The question is which of 10 crystals of space group Cmmm that contain oxygen reaches a density of 6.92 g/cm³ within 0.10 g/cm³. Calculations with PBE in the unnamed code address one candidate at a time. Known mean atomic mass for all candidates:

```
candidate  mean atomic mass (u)
Ba2YCo4O8                    48
HfWO4                        71
BiSbTe2O2                   103
BiSbS2O2                     71
BaSrHf2O6                    68
BiSbSe2O2                    87
TiNbO4                       34
Si3PbO8                      35
Ba2YCu4O8                    50
WMoO6                        47
```

For crystals of space group Cmmm that contain oxygen, earlier results indicate that mean atomic masses and densities mostly rise together. Candidates are chosen accordingly.

Candidate 1, WMoO6: density 5.11 g/cm³.

Below target. BiSbS2O2, whose mean atomic mass is higher at 71 u, gives 6.04 g/cm³.

From a straight line through the last two points, the target corresponds to a mean atomic mass of about 94 u. BiSbSe2O2, at 87 u, comes nearest among those left and yields 6.66 g/cm³.

The value is too low. BiSbTe2O2, with a higher mean atomic mass of 103 u, comes next and gives 6.97 g/cm³.

This crystal satisfies the search for 6.92 g/cm³. Total: four runs.